## Selecting from crystals of space group I4/mmm by formation energy

This search covers 10 crystals of space group I4/mmm, and the aim is a formation energy of -2.843 eV/atom within 0.100 eV/atom. Candidates are calculated one by one with PBE+U in VASP. The following table gives the mean atomic mass of each candidate, which is already known.

\begin{tabular}{lr}
\hline
candidate & mean atomic mass (u) \\
\hline
La4Fe2NiO10 & 52 \\
BaSr2Mn2O6 & 47 \\
NdEu2Mn6Si6 & 63 \\
Co3TeF12 & 33 \\
Cs2KMn2F7 & 46 \\
Na2SrV2O7 & 29 \\
Cs3Fe2F7 & 54 \\
Eu4PdGe12 & 93 \\
Ba5VNi2O10 & 56 \\
Gd2In10Ni & 117 \\
\hline
\end{tabular}

Among crystals of space group I4/mmm, a higher mean atomic mass has mostly gone with a higher formation energy in earlier results. The choice of candidates follows this trend. First in line is Gd2In10Ni, whose formation energy is -0.116 eV/atom. This is too high, so a crystal with a lower mean atomic mass is next: La4Fe2NiO10, with 52 u. It gives -2.868 eV/atom. This crystal is the one the search was looking for, found after two runs.